The question here is at which pressure the band gap of Si2GeN4 (Pm) comes within 0.04 eV of 3.73 eV. I answered it with PBE calculations in the unnamed plane-wave code. Only the settings 0, 5, 10 and 20 GPa are open to calculation here.

My first run was at 0 GPa, and the result is 3.48 eV. At the extreme setting used first, the result was too low. I therefore turned to the remaining side and ran 10 GPa, which gives 3.92 eV. A straight line through the two latest runs points to about 5.7 GPa. The nearest available setting is 5 GPa, where I obtained 3.72 eV. The result meets the target of 3.73 eV within the tolerance, so the search ends after three runs.